## Searching among crystals that contain potassium for a target bulk modulus

The target is a bulk modulus of 21.6 GPa, within 1.0 GPa, among 10 crystals that contain potassium. Calculations with PBEsol in VASP 6.6.1 were done for one candidate at a time. The mean nearest-neighbour distance of each candidate is already known from earlier calculations and is listed in the table below.

\begin{tabular}{lr}
\hline
candidate & mean nearest-neighbour distance (Å) \\
\hline
KNa3I4 (Pm-3m) & 3.2938 \\
KBrF4 (I4/mcm) & 2.0546 \\
KLaC2O6 (Cm) & 1.5422 \\
KNa3O2 (Pn-3m) & 2.5121 \\
KNaI2 (R-3m) & 3.2998 \\
CsKSnF6 (P3m1) & 2.1997 \\
K4HgAs2 (R-3m) & 2.9798 \\
K2PtI3Br (Amm2) & 2.7827 \\
K3IO (Pm-3m) & 2.8524 \\
KGaO2 (R-3m) & 2.1936 \\
\hline
\end{tabular}

Among crystals that contain potassium, previous results show that the bulk modulus is mostly lower where the mean nearest-neighbour distance is larger, so the choice was guided by the mean nearest-neighbour distance. The first candidate is KLaC2O6, and its bulk modulus comes out as 37.1 GPa. The value is above the target, so the next candidate has a larger mean nearest-neighbour distance. This is KBrF4 (2.0546 Å), which gives 22.1 GPa. As this falls within the tolerance, this crystal is the one sought, and no further crystals were examined.